For WMoN2 (P-6m2), where does the density hit 12.527 g/cm³, to within 0.020 g/cm³, as we vary the biaxial strain in the (10-10) plane? We find out with PET-MAD-S 1.6 in UPET 0.3.1. Now, runs can be done at 0, +0.8, +1.6 and +2.4 %, but not at any other setting.

The first run is at 0 %, and it comes out at 12.636 g/cm³. What we have so far is too high. Physics helps here: stretching a crystal usually lowers its density. Following that, the next setting is +1.6 %, and it gives 12.402 g/cm³.

Drawing a straight line through the last two points puts the target near +0.75 %, so we go to +0.8 %, the closest available setting, and get 12.525 g/cm³. That result is within the tolerance, and the search ends.